## On the effective electron mass of crystals that contain antimony and the search for a target value

Among 11 crystals that contain antimony, we seek one with an effective electron mass of 0.53 mₑ within 0.03 mₑ. The effective electron mass is calculated for one candidate at a time with r2SCAN in the unnamed code.

For each candidate, the minimum direct gap has been determined in earlier calculations. These values are collected below.

```
candidate,structure,minimum direct gap (eV)
Al4SbAs2P,R3m,1.18
SbNO,I2_12_12_1,1.92
InAlSb2,I-42d,1.01
LuNiSb,half-Heusler,1.35
LaSbO4,Pbcn,3.85
AlGa2In2Sb5,I-4m2,0.42
Al7Sb2As2P3,R3m,0.99
Al4SbAsP2,I-42m,1.43
SrBiSbO6,P312,2.48
TiCoSb,half-Heusler,1.93
BSbO4,I4_1/amd,2.43
```

Among crystals that contain antimony, previous calculations indicate that a larger minimum direct gap generally accompanies a larger effective electron mass, and the selection is made accordingly.

Calculation of the effective electron mass of SrBiSbO6, the first candidate, gives 0.47 mₑ.

With the result too low, LaSbO4 is selected for its larger minimum direct gap (3.85 eV). Its calculated value is 0.55 mₑ.

This crystal is therefore the one sought, and the search ends after two runs.